The question is which of 11 crystals of three elements has a density of 2.6 g/cm³, within 0.3 g/cm³. The density is calculated for one candidate at a time with PET-OMat-S in UPET.

The table below lists the mean atomic mass, already known, for each candidate.

| candidate | structure | mean atomic mass (u) |
|---|---|---|
| SiGe3O8 | P2 | 31.16 |
| KCrH3 | cubic perovskite | 18.82 |
| PrCu3C2 | P6/mmm | 59.26 |
| WMoC | R3m | 97.27 |
| Ce2NiSi3 | P-6m2 | 70.53 |
| Fe2GeS4 | spinel | 44.65 |
| Ni2PdSi6 | I4/mmm | 43.59 |
| Zr2V3N5 | R-3m | 40.53 |
| Ta5Nb5Ge6 | Cm | 112.82 |
| Ti3MoN2 | C222_1 | 44.59 |
| Mg5Cd2Se7 | Immm | 64.22 |

Guiding the choice is a trend seen in earlier results for crystals of three elements, where a higher mean atomic mass mostly goes with a higher density. For Ta5Nb5Ge6, the first candidate, the density comes out as 11.1 g/cm³. This is too high, so a crystal with a lower mean atomic mass is next: SiGe3O8, with 31.16 u. It gives 5.7 g/cm³. Too high. Next comes KCrH3, whose mean atomic mass is lower, at 18.82 u, and its result is 2.6 g/cm³. This crystal is the one the search was looking for, found after three runs.